**Finding the pressure that gives Si (Ia-3) a chosen minimum optical phonon frequency**

Using EDIP in LAMMPS, we look for the pressure that gives Si (Ia-3) a minimum optical phonon frequency of 82.6 cm⁻¹, within 0.7 cm⁻¹. Only a discrete set of settings can be examined here, namely 0, 1.5, 3 and 4.5 GPa.

A first calculation at 0 GPa yields 97.1 cm⁻¹.

A value that is too high at the very edge of the range leaves only one side to search. Of the settings on that side, 1.5 GPa comes next. It gives 92.6 cm⁻¹.

A straight line through the last two runs reaches the target at about 4.8 GPa. The nearest setting available is 4.5 GPa, which gives 83.0 cm⁻¹.

The target of 82.6 cm⁻¹ is thus met within the tolerance, and the search ends.